Finding a target electronic permittivity among crystals of space group R-3m that contain sulfur

Candidates: 10 crystals of space group R-3m that contain sulfur. Target: an electronic permittivity of 5.460, within 0.100. Method PBEsol, code VASP, one candidate per run. Earlier calculations give the minimum direct gap of each candidate:

```
candidate	minimum direct gap (eV)
Ba2SO	2.0
NaInS2	2.0
LiInS2	1.8
LiYS2	2.8
NaLuS2	3.1
AlAuS2	2.0
KInS2	2.1
MgCdS2	1.5
GaAuS2	1.3
CsLuS2	2.6
```

Trend from earlier results, limited to crystals of space group R-3m that contain sulfur: larger minimum direct gap, mostly lower electronic permittivity. Candidates are picked accordingly. First calculated: LiInS2, at 6.867. Too high. The next choice is CsLuS2, whose minimum direct gap is larger at 2.6 eV. It yields 5.418. This crystal meets the criterion, so no further candidates are checked.